The search covers 12 crystals of three elements for a net spin moment per atom of 2.42 μB, within 0.05 μB. Each candidate is run separately with PBEsol in VASP 6.6.1.

Each candidate's mean nearest-neighbour distance, taken from earlier calculations:

```
candidate	mean nearest-neighbour distance (Å)
ZnCuO2 (P4/mmm)	2.1078
Ce2AsN (P3m1)	2.4413
TiAl3N4 (Pm)	1.9017
Mn2Ni5Pt (Pmmm)	2.4893
GdZnSi (P-6m2)	2.6076
MnCoSn (P6_3/mmc)	2.5305
Zn4CuO5 (I-4m2)	1.9652
Mn3Hg2O5 (I4/mmm)	2.0156
Co2PtRh (P3m1)	2.5283
Sm2CuS4 (I4/mmm)	2.4593
NbCrC2 (P4/mmm)	2.1373
YFeO3 (R-3c)	1.9849
```

Among crystals of three elements, those whose mean nearest-neighbour distance is larger have mostly shown a larger net spin moment per atom in earlier results. The search uses this as a guide.

First candidate: NbCrC2, with a net spin moment per atom of 0.42 μB.

The result is too low. Next comes MnCoSn, whose mean nearest-neighbour distance is larger (2.5305 Å). It gives 1.14 μB.

To go up, the next choice is GdZnSi, whose mean nearest-neighbour distance of 2.6076 Å is larger. It gives 2.41 μB.

This crystal fits the target, so the search stops here.